Question: at which pressure does the volume per atom of Ge (P6_3/mmc) reach 22.18 Å³, within 0.08 Å³? Answered by calculations with Tersoff in LAMMPS. The calculations can be done at 0, 1.5, 3 and 6 GPa and at no other settings.

First run at 0 GPa: 22.63 Å³. Current value: too high. Since pressure lowers the volume per atom, the next setting is 1.5 GPa. Result: 22.20 Å³. The target was 22.18 Å³, and this result is within tolerance. Done.